## Adjusting strain along [1-100] under uniaxial stress to reach a chosen volume per atom in AlN (wurtzite)

Aim of this series: the strain along [1-100] under uniaxial stress giving AlN (wurtzite) a volume per atom of 10.544 Å³ within 0.009 Å³, found from runs with PBEsol in Quantum ESPRESSO. Only the settings -1.2, 0, +1.2 and +2.4 % were available for runs.

First run at 0 %: 10.479 Å³. Result too low. Because stretching a crystal usually gives it more volume, the search moved to +1.2 %, which returned 10.541 Å³. The search ended here, since the result was inside the tolerance. Total: two runs.